**Screening crystals that contain fluorine for a target volume per atom**

Using PET-OMat-S in UPET 0.3.1, we look for a crystal with a volume per atom of 16.7 Å³, within 0.3 Å³, among 15 crystals that contain fluorine. The candidates are calculated one by one.

The following table gives the known mean atomic mass for each candidate.

| candidate | structure | mean atomic mass (u) |
|---|---|---|
| Na4CrPtF12 | R-3m | 31.50 |
| SrCd3F8 | Pm-3m | 48.07 |
| K2NaWF6 | Fm-3m | 39.90 |
| YSF | R-3m | 46.65 |
| Rb2ZrF6 | P-3m1 | 41.79 |
| MgZnF4 | P-42_1m | 27.61 |
| ZnIn2F4 | I4/mmm | 53.00 |
| TiCoF6 | P4/mmm | 27.60 |
| Mg2NF | I4_1/amd | 20.40 |
| K2CuF4 | I4/mmm | 31.10 |
| KAl2TlF8 | Cmmm | 37.45 |
| Rb2HfF6 | P-3m1 | 51.49 |
| K2CoAgF6 | Fm-3m | 35.90 |
| SrZnPF | P4/nmm | 50.74 |
| CsPbF3 | cubic perovskite | 79.42 |

Among crystals that contain fluorine, earlier results show the volume per atom mostly rising with the mean atomic mass: a higher mean atomic mass usually means a larger volume per atom. This guides the search. We start with Na4CrPtF12. Its volume per atom is 14.0 Å³. The result is below the target. We therefore pick a crystal with a higher mean atomic mass, YSF (46.65 u), and get 19.8 Å³. From a linear estimate based on the last two runs, the target should lie at a mean atomic mass near 38.55 u. The closest candidate left is KAl2TlF8, with 37.45 u. Its result is 14.2 Å³. A linear estimate gives a mean atomic mass of about 41.56 u for the target. The nearest remaining candidate is Rb2ZrF6 (41.79 u), which gives 18.6 Å³. Drawing a straight line through the last two points, we expect the target at a mean atomic mass of about 39.92 u. We pick K2NaWF6, whose mean atomic mass of 39.90 u is nearest, and get 16.6 Å³. That is close enough to the target of 16.7 Å³, so the search ends with this crystal after five runs.